Using rev-vdW-DF2 in VASP, I look for the pressure at which Al3B5N8 (Pmm2) reaches a minimum direct gap of 3.70 eV, within 0.01 eV. The settings I can compute are limited to 0, 1.5, 3 and 6 GPa.

I start at 3 GPa and obtain 3.63 eV. The value is below the target. To find the direction, I run a second point at 0 GPa, which gives 3.45 eV. The value moved away from the target, so I go the other way, to 6 GPa. It gives 3.70 eV. It matches the target of 3.70 eV within the tolerance. Search complete.

Table of runs, in order of execution:

```
pressure (GPa)  minimum direct gap (eV)
3                                  3.63
0                                  3.45
6                                  3.70
```